Calculations with PBEsol in CP2K were used to determine at which pressure the lattice parameter a of Co3RuSi8 (R-3m) comes to 3.728 Å, within 0.003 Å. Runs are available at 0, 2, 4, 6 and 8 GPa and at no other settings, which means the setting in question can only be one of these.

The first run, at 8 GPa, gives 3.716 Å.

It is known that pressure usually shortens the lattice parameters. With the current value too low, this pointed the search toward 6 GPa, and the run there gave 3.728 Å.

The result is within the tolerance of the target, which concludes the search.